Goal for BaZrO3 (cubic perovskite): find the biaxial strain in the (110) plane that gives a band gap of 2.895 eV, to within 0.010 eV. Runs are done in Quantum ESPRESSO 7.5 at the PW91 level. We can set up runs at 0, +0.8, +1.6 and +2.4 % and at no other setting.

Starting at +0.8 %, the calculation gives 3.087 eV. Too high so far, and one run does not show which way to go. A second run at +1.6 % gives 2.995 eV.

The last two runs, joined by a straight line, put the target near +2.47 %. Next is +2.4 %, the nearest available, with 2.900 eV. This meets the target of 2.895 eV. Search ends.